At which pressure does the band gap of Al4GaBN6 (Cm) reach 3.55 eV, within 0.01 eV? We answer this with PBE calculations in VASP. The available settings are 0, 3, 6 and 9 GPa. No other settings can be run.

First run: 0 GPa, giving 3.46 eV. The search started at an end of the range. That result is too low. The remaining settings all lie on one side. We run 3 GPa next and obtain 3.55 eV. This lies within the tolerance. The search stops here, after two runs.